Matching a set formation energy among crystals of space group Cmmm that contain fluorine

Using PBE in SIESTA, candidates from 8 crystals of space group Cmmm that contain fluorine are calculated one after another until one has a formation energy of −2.40 eV/atom, within 0.04 eV/atom.

Earlier calculations give the following volume per atom for the candidates.

```
candidate  volume per atom (Å³)
K2YTe2F                    32.0
Li2YTe2F                   27.3
Na2YTe2F                   29.0
MgCrF4                     12.3
LiFeF4                     11.4
Rb2YTe2F                   34.2
MgPdF4                     13.0
YAg2Te2F                   26.6
```

Among crystals of space group Cmmm that contain fluorine, a larger volume per atom has mostly gone with a higher formation energy in earlier results, and the choice follows this. The search starts with Li2YTe2F, which gives −1.70 eV/atom. Too high, so next is MgPdF4, with its smaller volume per atom (13.0 Å³). It comes out at −2.40 eV/atom. That matches the target of −2.40 eV/atom, so this is the crystal sought. The search ends after two runs.